Screening crystals of space group Cmcm by volume per atom

This part records a search among 16 crystals of space group Cmcm for a volume per atom of 24.607 Å³, within 0.800 Å³. Each candidate was calculated on its own with rev-vdW-DF2 in VASP 6.6.1. Here are the candidates with their mean atomic mass, which I had before the search.

| candidate | mean atomic mass (u) |
|---|---|
| CdSe | 95.69 |
| CuC2N3 | 21.60 |
| AlB2P3 | 23.59 |
| KI | 83.00 |
| InCl | 75.13 |
| GeH4 | 15.33 |
| CuBiCl2O | 71.89 |
| Pb3TeO6 | 84.52 |
| SnS | 75.38 |
| MoB | 53.38 |
| CoPbH3 | 53.83 |
| GaP2N3 | 28.95 |
| CoGeH3 | 26.92 |
| NiB | 34.75 |
| Pb2O3 | 92.48 |
| Sn3SO6 | 48.42 |

I chose candidates using a trend from earlier results for crystals of space group Cmcm. Within this group, a higher mean atomic mass is mostly accompanied by a larger volume per atom. The first candidate was AlB2P3. Its volume per atom came out as 17.610 Å³. That is too low, so I moved to a crystal with a higher mean atomic mass: Sn3SO6, at 48.42 u. It gave 17.015 Å³. Against the rule of thumb, Sn3SO6 took the value further from the target. The mean atomic mass evidently does not decide everything, but I continued the search. To bring the value up, I turned to a crystal with a higher mean atomic mass. That was CuBiCl2O, at 71.89 u, which gave 18.891 Å³. To bring the value up, I turned to a crystal with a higher mean atomic mass. That was Pb2O3, at 92.48 u, which gave 15.456 Å³. Pb2O3 did not follow the rule of thumb: its result moved away from the target. So the mean atomic mass is only part of the picture, and the search continued. To bring the value up, I turned to a crystal with a higher mean atomic mass. That was CdSe, at 95.69 u, which gave 25.199 Å³. That matches the target of 24.607 Å³ within the tolerance, which makes this crystal the one sought. The search took five runs.